### Search over biaxial strain in the (001) plane for a chosen in-plane stress of Ni2PdPtSi4 (Pm)

This search looks for the biaxial strain in the (001) plane at which the in-plane stress of Ni2PdPtSi4 (Pm) hits −2.64 GPa to within 0.50 GPa, using PBE as implemented in VASP 6.6.1. Runs are possible only at -2, -1, +1 and +2 %.

Our first setting is −2 %. It gives −5.23 GPa. Our last value was too low, and since more stretching needs more tensile stress, we know where to look next. The run at +1 % gives 2.34 GPa.

A straight line through the last two runs reaches the target at about −1.0 %. The nearest setting we can use is −1 %, and it gives −2.52 GPa. This is within the tolerance, and the search is complete after three runs.